At what biaxial strain in the (001) plane does the electronic permittivity of HfGeO4 (I4_1/a) come to 4.795, within 0.006? I answered this with PBEsol calculations in the unnamed code. It should be said that runs could only be carried out at -1.2, 0, +1.2 and +2.4 %, and no intermediate settings were considered.

I started at 0 %, which gives 4.756. This is too low. One result is not enough to tell which way to move, so a second run was done at -1.2 %, and it gives 4.722.

A linear estimate from the last two runs puts the target at roughly +1.4 %, so the next run was at +1.2 %, the closest setting available. It gives 4.796. This lies close enough to the target of 4.795, and the search was therefore stopped after three runs.